Among 9 crystals of space group P3m1, which one reaches an elastic constant C11 of 179.37 GPa, within 6.00 GPa? We calculate the elastic constant C11 with PBE in the unnamed plane-wave code, candidate by candidate. Previous calculations already give one property for each candidate. That property is the mean nearest-neighbour distance. The table shows it.

| candidate | mean nearest-neighbour distance (Å) |
|---|---|
| GaInBAs3 | 2.32 |
| In4SbAs3 | 2.70 |
| AlGa2As2N | 2.22 |
| Ge11C | 2.37 |
| CuAuSnBi | 2.74 |
| Ga3As2P | 2.43 |
| CdZnS2 | 2.41 |
| ScGa5N6 | 1.98 |
| AlRh | 2.53 |

We know something from earlier results. In crystals of space group P3m1, the elastic constant C11 is mostly lower when the mean nearest-neighbour distance is larger. The search uses this.

Starting with CdZnS2, we obtain 87.00 GPa.

The result is too low. ScGa5N6 has a smaller mean nearest-neighbour distance, namely 1.98 Å. It comes out at 293.80 GPa.

Drawing a straight line through the last two results gives about 2.22 Å for the mean nearest-neighbour distance. Of those left, AlGa2As2N (2.22 Å) is nearest: 114.44 GPa.

The search ends here without a match. From the results so far and the rule that guided the search, the wanted crystal should have a mean nearest-neighbour distance between 1.98 Å and 2.22 Å. None of the untried candidates has a mean nearest-neighbour distance in that range. The closest result was that of AlGa2As2N, at 114.44 GPa.